The task is to find which of 13 single layers that contain sulfur has an in-plane Young's modulus of 54.30 N/m, within 2.00 N/m. We calculate the in-plane Young's modulus for one candidate at a time with MACE-MPA-0 in MACE. Earlier calculations give the mean nearest-neighbour distance for each of the candidates, as listed below.

```
candidate    mean nearest-neighbour distance (Å)
TiGeSe2S2                                  2.475
Re2SeS3                                    2.407
Al6Te3Se2S                                 2.519
Al3GaTeSeS2                                2.434
HfNbTe2SeS                                 2.650
Cd2SeS                                     2.737
TiSnS4                                     2.491
TaS2                                       2.481
PdS2                                       2.195
WS2                                        2.420
VSeS                                       2.406
HfTiTe2SeS                                 2.617
HfPtTe2SeS                                 2.604
```

For single layers that contain sulfur, earlier results suggest that the mean nearest-neighbour distance and the in-plane Young's modulus move in opposite directions: a larger mean nearest-neighbour distance mostly means a lower in-plane Young's modulus. The choice of candidate follows this rule.

The search begins with Al6Te3Se2S. Its in-plane Young's modulus is 49.16 N/m. Too low. We pick TiSnS4, whose mean nearest-neighbour distance is smaller at 2.491 Å, and obtain 55.38 N/m. With this result, the crystal we were after has been found.